Out of 15 crystals of 5 elements, one with a Young's modulus of 88.81 GPa is wanted, within 8.00 GPa. The Young's modulus of each candidate is calculated separately, with MACE-MPA-0 in MACE 0.3.16. The following table gives the formation energy of the candidates, based on earlier calculations.

| candidate | formation energy (eV/atom) |
|---|---|
| Na12I2BrClO4 (I4/mmm) | -1.4452 |
| MnFeNi3PdPt2 (Amm2) | -0.2043 |
| Al2Ga4SbAs4P (C2) | -0.3654 |
| MgCu2SiSe3S (Cm) | -0.5787 |
| Ba4Zr2HfTiO12 (I4/mmm) | -3.3685 |
| Li2Sc2SiGe3O12 (P1) | -2.5637 |
| LaY3Ta2Nb2O16 (C2) | -3.3442 |
| Mg2Zn2CdCuO6 (Cm) | -1.6999 |
| Cs2NaLiSiO4 (P1) | -2.1858 |
| Ba4TaNbAl2O12 (I4/mmm) | -3.0169 |
| Al2Ga3InSb4As2 (C2) | 0.0329 |
| Sc2AlGa3PN5 (P3) | -0.9508 |
| HfTiSiSnO8 (Pmmm) | -2.7157 |
| BaZrHfSnO6 (R3m) | -3.0397 |
| Mg5ZnAl3GaO12 (Cm) | -2.6204 |

For crystals of 5 elements, earlier results indicate that the Young's modulus is mostly lower where the formation energy is higher. The choice of candidates follows this trend.

1. We start with HfTiSiSnO8, which gives 263.54 GPa.
2. Since the value is too high, the next choice is Al2Ga3InSb4As2, with a higher formation energy of 0.0329 eV/atom. The result is 42.74 GPa.
3. A linear estimate from the last two results places the target near a formation energy of -0.5406 eV/atom. The closest remaining candidate is MgCu2SiSe3S (-0.5787 eV/atom), which gives 58.31 GPa.
4. A linear estimate puts the target at a formation energy of about -1.7768 eV/atom. Of the remaining crystals, Mg2Zn2CdCuO6 comes closest with -1.6999 eV/atom, and its calculation gives 87.70 GPa.

This is the crystal the search was looking for.